Screening crystals that contain sulfur for a given volume per atom

This section searches 15 crystals that contain sulfur for a volume per atom of 20.044 Å³ within 0.500 Å³, calculating one candidate after another with MACE-MPA-0 in MACE. The mean atomic mass of each candidate is already known and is listed below.

```
candidate           structure  mean atomic mass (u)
SnPb4S5                  C2/m                   111
NaAg3Ge2S6                 P1                    57
ZnCd3S4                 I-42m                    66
CeSO             half-Heusler                    63
HgPb3Te2S2             P4/mmm                   143
Sc2PbS4                  Pnma                    61
Al2CS                    P3m1                    25
SiGeS2O2                   C2                    33
Zn2Cd2TeS3               P3m1                    72
CdCu2SnSeS3                Cm                    67
SrZnSO                   Cmcm                    50
BaTiS3       cubic perovskite                    56
KNbS2                P6_3/mmc                    49
Pb8Te6SeS                 P-1                   158
CsPt2S3                  R-3m                   103
```

In earlier results for crystals that contain sulfur, the volume per atom mostly rises with the mean atomic mass: a higher mean atomic mass goes with a larger volume per atom. The candidates are chosen accordingly.

The first candidate is NaAg3Ge2S6, with a volume per atom of 23.854 Å³. The result exceeds the target. The next candidate has a lower mean atomic mass: Al2CS (25 u), giving 15.656 Å³. A straight line through the last two results puts the target at a mean atomic mass of about 42 u. Of the crystals left, KNbS2 comes nearest, with 49 u, and gives 20.362 Å³. This crystal is the one sought, and the search ends after three runs.